# Finding the share of Se replaced by S that gives BeSe (zinc blende) the wanted maximum zone-centre vibration frequency

The goal is a maximum zone-centre vibration frequency of 602 cm⁻¹ for BeSe (zinc blende), within 2 cm⁻¹. We vary the share of Se replaced by S and calculate each setting with PET-OMAD-S in UPET. The workflow accepts only 0, 25, 50, 75 and 100 % as settings, so the answer has to come from this list.

At 25 %, the first calculation yields 614 cm⁻¹. Since the value is too high and one point gives no direction, we add a run at 50 %, which yields 630 cm⁻¹.

A straight line through the last two points meets the target at roughly 6 %. At 0 %, the nearest setting, we get 602 cm⁻¹. This lies within the tolerance, so the search stops here after three runs.